For Ge3N4 (P6_3/m), the band gap should reach 2.089 eV, within 0.020 eV. The biaxial strain in the (0001) plane needed is found with PBEsol in the unnamed plane-wave code. Calculations are available only at -0.5, 0, +0.5 and +1 %.

The first run, at +0.5 %, gives 1.980 eV. This is too low, and one run does not show which way to go, so a second run follows at -0.5 %. It gives 2.188 eV.

A linear estimate from the last two runs puts the target near -0.02 %. The closest available setting is 0 %, which gives 2.088 eV. The result is within the tolerance, and no further run is needed.